Our task is to find the biaxial strain in the (001) plane that brings the density of CoNi3B2 (Fmm2) to 8.008 g/cm³, within 0.020 g/cm³. Each trial is a calculation with PBE, run in VASP. Only a fixed set of settings can be run: -0.75, 0, +0.75 and +1.5 %.

At +0.75 %, the starting point, the value comes out as 8.044 g/cm³.

Here the result is too high. Since stretching a crystal usually lowers its density, we can tell where to look rather than guess. The next run uses +1.5 %, and it yields 7.968 g/cm³. No setting gives a result within the tolerance. The target, 8.008 g/cm³, lies between the results for the neighbours +0.75 % and +1.5 %. The closer of these is +0.75 %, at 8.044 g/cm³. If we interpolate linearly, the target would be reached at about +1.11 %.